The question is at which pressure the volume per atom of TaNbN2 (Pmmn) reaches 10.351 Å³, within 0.020 Å³. Calculations with PET-MAD-S 1.6 in UPET are used to answer it. It should be recorded that runs were possible at 0, 2.5, 5 and 10 GPa and at no other settings.

The first run, at 0 GPa, gave 10.699 Å³. Given that pressure lowers the volume per atom, a value that is too high indicates on which side the next setting should lie. Accordingly, 2.5 GPa was chosen and gave 10.603 Å³.

A straight line through the last two runs reaches the target at about 9.1 GPa. The nearest available setting, 10 GPa, gave 10.342 Å³. This result falls within the accepted tolerance around the target of 10.351 Å³. No further setting was tested.